Which of 11 crystals that contain iridium has a density of 13.980 g/cm³, within 0.300 g/cm³? Candidates are calculated one at a time with PBE using the unnamed plane-wave code. Below is the mean atomic mass of each candidate, known before the search.

```
candidate      structure  mean atomic mass (u)
Ga3IrRu           P6/mmm                 100.5
GaIr2        cubic Laves                 151.4
Cu5Au2Ir3             P1                 128.8
Ir2Ru3             P-6m2                 137.5
NaIr2             rutile                 135.8
Rh2Ir           P6_3/mmc                 132.7
Cu3Ag2RhIr6           P1                 138.6
Ir3O               Im-3m                 148.2
IrRu2              P-3m1                 131.5
IrRu4               I4/m                 119.3
Pt2IrSi4           P-6m2                  99.2
```

Among crystals that contain iridium, a higher mean atomic mass usually goes with a higher density. The search uses this to pick the next candidate.

1. For Pt2IrSi4, the first candidate, the density is 9.776 g/cm³.
2. The last result is too low. A higher mean atomic mass should help, so IrRu4 (119.3 u) is calculated. It gives 14.175 g/cm³.

This crystal reaches 13.980 g/cm³ within the tolerance. The search stops here.